The objective was a mean nearest-neighbour distance of 1.891 Å (tolerance 0.001 Å) for WMoO6 (P4/mmm), adjusted through the pressure. Runs were done in UPET with PET-OMAD-S. The available runs covered 0, 2.5, 5 and 7.5 GPa, and nothing in between or beyond.

The first run, at 0 GPa, gave 1.898 Å. Because pressure usually brings the atoms closer together, and because the value so far was too high, the search continued with 5 GPa. This run gave 1.884 Å. A straight-line estimate through the last two results gave roughly 2.5 GPa. Rounded to the nearest available setting, 2.5 GPa, this yielded 1.891 Å. That value lay within the tolerance, and the search was closed.